Search over biaxial strain in the (0001) plane for a wanted density of WSeS (P-3m1)

At which biaxial strain in the (0001) plane does the density of WSeS (P-3m1) come to 8.78 g/cm³, within 0.03 g/cm³? Calculations with PBE+D3(BJ), run in GPAW, are used to settle this. Runs are possible only at the following settings: -2.4, -1.2, 0, +1.2 and +2.4 %.

At +1.2 %, the starting point, the result is 8.62 g/cm³.

It is known that stretching a crystal usually lowers its density. With the value so far too low, the workflow continues on the side this indicates and calculates -1.2 %, which yields 8.96 g/cm³.

From the last two points, a linear estimate places the target at roughly +0.1 %. The run at 0 %, the closest setting on offer, returns 8.79 g/cm³.

This meets the target within the allowed tolerance, and the search ends with three runs in total.